Aim of this experiment: find, among 15 crystals that contain rhenium, one with a formation energy of −2.0983 eV/atom (tolerance 0.0900 eV/atom). Method: LDA in VASP, one candidate after the other.

For every candidate, the mean atomic mass is known beforehand. It is given in the following table.

```json
[
  {"candidate": "TaReWAsP2 (Cm)", "mean atomic mass (u)": 114.6},
  {"candidate": "ReMoC2S2 (P2/m)", "mean atomic mass (u)": 61.7},
  {"candidate": "ScTaV2Re2 (Imm2)", "mean atomic mass (u)": 116.7},
  {"candidate": "ReMoTe2S2 (P-6m2)", "mean atomic mass (u)": 100.2},
  {"candidate": "CoRe3 (P6_3/mmc)", "mean atomic mass (u)": 154.4},
  {"candidate": "VAlRe2 (F-43m)", "mean atomic mass (u)": 112.6},
  {"candidate": "TiFeRhRe (P4mm)", "mean atomic mass (u)": 98.2},
  {"candidate": "Re2Se3S (P3m1)", "mean atomic mass (u)": 106.9},
  {"candidate": "Re2WO9 (P-3m1)", "mean atomic mass (u)": 58.4},
  {"candidate": "NbRe5 (Cmmm)", "mean atomic mass (u)": 170.7},
  {"candidate": "ReSeS (P-6m2)", "mean atomic mass (u)": 99.1},
  {"candidate": "ReWMoO9 (P3m1)", "mean atomic mass (u)": 50.8},
  {"candidate": "Re2SeS3 (Cm)", "mean atomic mass (u)": 91.3},
  {"candidate": "ReMoO6 (P42_12)", "mean atomic mass (u)": 47.3},
  {"candidate": "ReSnSe2S2 (P-6m2)", "mean atomic mass (u)": 87.8}
]
```

Previous results for crystals that contain rhenium suggest a rule we can use here: a higher mean atomic mass mostly comes with a higher formation energy. We pick candidates accordingly.

The first candidate is NbRe5. Its formation energy comes out as 0.1418 eV/atom. The result is above the target. We therefore choose a candidate with a lower mean atomic mass, namely ReSnSe2S2 (87.8 u), and obtain −0.1489 eV/atom. We are above the target and go to a lower mean atomic mass: the calculation for ReMoO6, with a mean atomic mass of 47.3 u, yields −2.1073 eV/atom. This crystal is therefore the one we were looking for, and the search ends after three runs.